We look for the strain along [1-100] under uniaxial stress that brings the mean nearest-neighbour distance of GaIn5Se5S (P3m1) to 2.613 Å, within 0.001 Å, calculating each setting with PBE+D3(BJ) in Quantum ESPRESSO. We can only run the calculations at -1.5, 0, +1.5 and +3 %.

Run one is at +1.5 %. It gives 2.615 Å.
So far the result is too high. We know that stretching a crystal usually moves its atoms apart, so the next run uses 0 %. It gives 2.613 Å.
That result is close enough to the target of 2.613 Å, and we stop after two runs.